Search of crystals that contain germanium for a target mean nearest-neighbour distance

Which of 10 crystals that contain germanium has a mean nearest-neighbour distance of 1.957 Å within 0.008 Å? Candidates are calculated one at a time with GFN1-xTB in tblite.

Each candidate's mean atomic mass is available in advance, as listed:

```
candidate   structure  mean atomic mass (u)
Si3Ge2Sn5         R3m                  82.3
Ge3Sn           P-6m2                  84.1
Ge9Sn2C            Cm                  75.3
SiGe             Ama2                  50.4
Si2Ge4SnPb        I-4                  84.1
Si3Ge           P-4m2                  39.2
Ge6SnPb          P3m1                  95.2
SiGe2C3          P3m1                  34.9
Si4GeSn3         Cmm2                  67.6
Ge3Sn              Cc                  84.1
```

Guide for crystals that contain germanium: a higher mean atomic mass mostly means a larger mean nearest-neighbour distance, according to earlier results.

1. SiGe is calculated first. Its mean nearest-neighbour distance is 2.448 Å.
2. To bring the value down, a crystal with a lower mean atomic mass is taken: SiGe2C3, at 34.9 u. Its result is 1.963 Å.

This crystal is the one sought. The search is complete.